# On the choice of biaxial strain in the (11-20) plane for a specified strain normal to the plane in Zn2CdTeS2 (P3m1)

This section determines, by calculation with Stillinger-Weber in LAMMPS, the biaxial strain in the (11-20) plane that gives Zn2CdTeS2 (P3m1) a strain normal to the plane of 0.44 % to within 0.09 %. At settings other than -1, -0.5, +0.5 and +1 %, no runs could be done.

The first run, at -1 %, gives 0.88 %. The current result is too high, and a crystal that is stretched in a plane usually gets thinner across it. This fixes the side on which the next setting is chosen. At -0.5 % the calculation gives 0.42 %. The deviation from the target is now within the tolerance, and the search is concluded.